Question: which of 15 crystals of three elements has a mean nearest-neighbour distance of 1.783 Å, within 0.050 Å? The mean nearest-neighbour distance is calculated with r2SCAN in VASP 6.6.1, one candidate at a time. For every candidate, the mean atomic mass is already known. It is listed below.

```
candidate         structure  mean atomic mass (u)
Cu3PS4               Pmn2_1                  43.7
CsSbF6                  R-3                  46.1
Ga3As2N               I-4m2                  62.2
ZrGeO4               Pmn2_1                  38.0
Al4AsP3               P-43m                  34.5
LaNiSi               I4_1md                  75.2
BaPtSn                P2_13                 150.4
Pb2TeSe                  Pm                 155.2
WMo3Si8                C2/m                  58.0
AlCuRu                 Imma                  63.9
LaRhAs               I4_1md                 105.6
Zr2CO                P4/mmm                  52.6
NaPbI3     cubic perovskite                 122.2
Al3In2P5                R3m                  46.5
HfSi3O8                P2/m                  32.6
```

Among crystals of three elements, those with a higher mean atomic mass mostly have a larger mean nearest-neighbour distance. The search uses this.

Run 1 is CsSbF6. Its mean nearest-neighbour distance comes out as 2.047 Å.

Above the target. A lower mean atomic mass is needed, so HfSi3O8 comes next, with 32.6 u. Its result is 1.811 Å.

This is the crystal searched for. The search ends.